A target electron affinity among films with (11-20) faces

The aim is to find which of 10 films with (11-20) faces has an electron affinity of 2.005 eV to within 0.080 eV. Candidates are taken one at a time and calculated with r2SCAN in VASP. Before these calculations, the structures were relaxed with a different method, PBE.

The candidates and their band gap, as known from earlier calculations, are these:

| candidate | crystal structure | film | band gap (eV) |
|---|---|---|---|
| Al2In2SbP3(11-20) | – | 8 Å, Sb at the surface | 1.61 |
| AlIn2As3(11-20) | P3m1 | 8.5 Å | 1.41 |
| GaAlN2(11-20) | – | 8 Å, Ga at the surface | 2.47 |
| ZnSiN2(11-20) | R3m | 9.3 Å | 1.45 |
| Al2CS(11-20) | P3m1 | 6.9 Å | 1.88 |
| KYS2(11-20) | R-3m | 4.1 Å | 3.56 |
| GaAlSb2(11-20) | R3m | 6.6 Å | 0.26 |
| Al5Ga3In2N10(11-20) | – | 8 Å, In at the surface | 1.58 |
| NaLaSeO(11-20) | R3m | 12.0 Å | 2.22 |
| Pb3Se2S(11-20) | P-3m1 | 4.3 Å | 1.93 |

In films with (11-20) faces, as earlier results show, the electron affinity mostly decreases as the band gap becomes larger. This served as our guide in the search.

We start with AlIn2As3(11-20), which gives 3.921 eV.

To bring the value down, we take KYS2(11-20), which has a larger band gap (3.56 eV). This gives 2.036 eV.

This is the crystal we were looking for, so the search ends here.